The problem is to find which of 9 crystals of space group P-3m1 has an elastic constant C33 of 73.6 GPa, within 10.0 GPa. The elastic constant C33 is calculated with PET-MAD-S 1.6 in UPET 0.3.1, for one candidate at a time.

We begin from the values of mean nearest-neighbour distance found in earlier calculations, which are given for each candidate in the table.

| candidate | mean nearest-neighbour distance (Å) |
|---|---|
| HfRu2N3 | 2.16 |
| Ba2MgCl6 | 2.85 |
| Ta5MoC6 | 2.22 |
| Ba2MgBr6 | 3.02 |
| SrMg2Bi2 | 3.05 |
| KTlCl2 | 3.17 |
| BaSrMg4Sb4 | 3.00 |
| Ba2MgF6 | 2.34 |
| KInBr2 | 3.31 |

The choice is guided by a tendency seen in earlier results for crystals of space group P-3m1: a larger mean nearest-neighbour distance mostly goes with a lower elastic constant C33.

1. For KTlCl2, the first candidate, the elastic constant C33 is found to be 36.4 GPa.
2. This is too low, so a crystal with a smaller mean nearest-neighbour distance is taken next: SrMg2Bi2, with a mean nearest-neighbour distance of 3.05 Å. It gives 61.1 GPa.
3. Joining the last two results by a straight line, we expect the target at a mean nearest-neighbour distance of roughly 2.99 Å. Among the candidates left, BaSrMg4Sb4 (3.00 Å) is nearest, and its result is 68.9 GPa.

The value is within the tolerance of the target, and this crystal is the one sought.